Selecting from crystals that contain tin by effective hole mass

Which of 10 crystals that contain tin has an effective hole mass of 2.500 mₑ, within 0.090 mₑ? We calculate the effective hole mass with SCAN in VASP 6.6.1, one candidate at a time. These calculations use structures relaxed earlier with PBE. Each candidate already has a calculated minimum direct gap. The values are these:

```
candidate           minimum direct gap (eV)
ZrTiSn2O6 (R3m)                         2.6
ZrSnO4 (Pc)                             3.4
Si2Ge3Sn (I-4m2)                        0.4
SiGeSn2O8 (Cmm2)                        1.7
Ge4SnTe4S (R3m)                         0.7
ZnSnO3 (R32)                            1.6
Li2ZnSnS4 (Pmn2_1)                      2.2
GeSn2Te2Se (P3m1)                       0.4
Li2ZnSnS4 (I-4)                         2.5
SnC2O6 (C222)                           2.6
```

In crystals that contain tin, a larger minimum direct gap usually comes with a larger effective hole mass, according to earlier results. The search relies on this. For GeSn2Te2Se, the first candidate, the calculation gives 0.110 mₑ. The result falls short of the target. We move to a larger minimum direct gap and pick ZrTiSn2O6 (2.6 eV), which gives 0.776 mₑ. That is too low, so the next candidate has a larger minimum direct gap: ZrSnO4, at 3.4 eV. It gives 2.532 mₑ. That is within the tolerance, so this crystal is the one sought. The search stops here.